To find where the minimum direct gap of K2SeO (P6_3mc) comes to 2.989 eV, within 0.005 eV, we vary the strain along [0001] under uniaxial stress and calculate each setting with PBE0@PBE in GPAW. We take the structures as relaxed with LDA and do not relax them again. We can compute the crystal only at -1.6, -0.8, 0, +0.8 and +1.6 %.

The search opens at -1.6 % with a result of 3.006 eV. No setting lies past the first one, and that first run gives a value that is too high. The search therefore turns to the remaining side and tries 0 %, which produces 2.953 eV. A linear estimate places the target around -1.09 %. We take the nearest setting, -0.8 %, and obtain 2.979 eV. The search ends without a match. Settings -1.6 % and -0.8 % sit next to each other and their results enclose the target of 2.989 eV, but each falls outside the tolerance. The best available is -0.8 %, giving 2.979 eV. Interpolating linearly between the two puts the target at roughly -1.10 %.

Here are all the runs, in the order they were made.

| strain (%) | minimum direct gap (eV) |
|---|---|
| -1.6 | 3.006 |
| 0 | 2.953 |
| -0.8 | 2.979 |